## Effect of biaxial strain in the (001) plane on the volume per atom of Mg3Ru2 (P4_132)

This section determines, by PBE calculations in VASP, the biaxial strain in the (001) plane for which the volume per atom of Mg3Ru2 (P4_132) is 16.63 Å³, within 0.02 Å³. Runs are restricted to the settings -1, -0.5, 0, +0.5 and +1 %.

Starting at 0 %, the calculation gives 16.79 Å³. At this stage the result was too high. It is known that stretching a crystal usually gives it more volume. Accordingly, the search moved to -0.5 %, where the calculated value was 16.71 Å³. A linear estimate from the last two runs places the target near -1.00 %. The closest available setting is -1 %, which gives 16.63 Å³. This result lies within the tolerance, and the search ended.